Search over share of Sb replaced by Bi for InSb (zinc blende): the maximum zone-centre vibration frequency should come to 160.4 cm⁻¹ within 2.0 cm⁻¹. Calculations: PET-OMAD-S, UPET 0.3.1. Only the settings 0, 25, 50, 75 and 100 % are open for runs.

First run at 50 %: 167.2 cm⁻¹. Above target. To find the direction, a second run at 100 %: 141.1 cm⁻¹. The target sits between 50 % and 100 %, so 75 % is next. Result: 160.3 cm⁻¹. This is within the tolerance, so the search ends.